Calculations with PBEsol, run in VASP, are used to find the pressure that brings the volume per atom of SiGe (zinc blende) to 21.261 Å³, allowing 0.070 Å³ either way. The calculations can only be run at a fixed set of settings, however: 0, 1.5, 3, 4.5 and 6 GPa.

The first run, at 1.5 GPa, gives 20.866 Å³.

So far the value is too low. Since pressure lowers the volume per atom, the next setting to try is 0 GPa, which gives 21.240 Å³.

The result is within the tolerance, so the search finishes after two runs.